Goal: a shear modulus of 44.39 GPa, within 3.00 GPa, among 11 crystals of space group Cmcm. One candidate per run, calculated with MACE-MPA-0 in MACE 0.3.16. From earlier calculations, the candidates have the following values of volume per atom:

| candidate | volume per atom (Å³) |
|---|---|
| CsLuCdS3 | 29.101 |
| AgBi2 | 29.494 |
| Hf2ZnO5 | 13.758 |
| ThPt | 24.583 |
| VZnO3 | 14.691 |
| MgSeO4 | 12.819 |
| Sr4BiSb | 38.676 |
| Al2SiO5 | 9.483 |
| Ca4SbPO | 24.345 |
| YRe2GeC | 16.211 |
| Al2SnO5 | 11.284 |

Earlier results for crystals of space group Cmcm indicate that those with a larger volume per atom mostly have a lower shear modulus, and the search uses this.

First, Ca4SbPO is calculated. Its shear modulus is 33.49 GPa. To raise the result, YRe2GeC is tried, with a smaller volume per atom of 16.211 Å³. It gives 45.50 GPa. The crystal therefore meets the target 44.39 GPa, which completes the search.